Adjustment of the minimum optical phonon frequency of ZrN (NiAs type) by variation of the biaxial strain in the (0001) plane

Sought is the biaxial strain in the (0001) plane at which ZrN (NiAs type) has a minimum optical phonon frequency of 199.28 cm⁻¹ (within 1.00 cm⁻¹). Calculations with LDA in CP2K are used for this. No settings other than -3, 0, +1.5 and +3 % are accessible for the runs.

The first run is made at +1.5 %, and 179.83 cm⁻¹ is obtained.

The value is too low. Since the direction is not yet known, 0 % is tried next, and 188.44 cm⁻¹ is obtained.

Linear estimation from the last two runs points to about -1.9 %, so -3 % is used as the nearest setting. This yields 199.28 cm⁻¹.

With this, the target of 199.28 cm⁻¹ is met within the tolerance, and the search is ended.